**Tuning AlGa2InSb4 (Pmm2) to a chosen mean nearest-neighbour distance by varying the pressure**

This search asks which pressure gives AlGa2InSb4 (Pmm2) a mean nearest-neighbour distance of 2.62 Å, within 0.01 Å. The calculations are done with PBEsol in the unnamed code. Runs can be done at 0, 2, 4 and 6 GPa, but not at any setting in between or beyond.

The first run, at 0 GPa, gives 2.68 Å. So far the value is too high. Since pressure usually brings the atoms closer together, the next setting to try is 2 GPa, which gives 2.64 Å. Still short of the target in the same direction, we continue to 4 GPa, which gives 2.62 Å. That meets the target of 2.62 Å. The search is complete after three runs.